Share of Cl replaced by Te needed for a given distance to the site's neighbours of PbCl2 (sheet)

This search looks for the share of Cl replaced by Te at which PbCl2 (sheet) has a distance to the site's neighbours of 3.1072 Å, within 0.0040 Å. Each run uses PBEsol in GPAW. Runs are available only at 0, 4.17, 7.14 and 12.5 %.

The first setting is 4.17 %. It gives 3.0957 Å.

This lies below the target. A single run cannot show the trend, so the next run is at 12.5 %. The result is 3.1188 Å.

A straight line through the last two runs reaches the target at about 8.3 %. The nearest available setting is 7.14 %. It gives 3.1056 Å.

This is within the tolerance of the target, so the search stops.

Below is a table of all runs from this description, listed in order of execution.

| share replaced (%) | mean distance to neighbours (Å) |
|---|---|
| 4.17 | 3.0957 |
| 12.5 | 3.1188 |
| 7.14 | 3.1056 |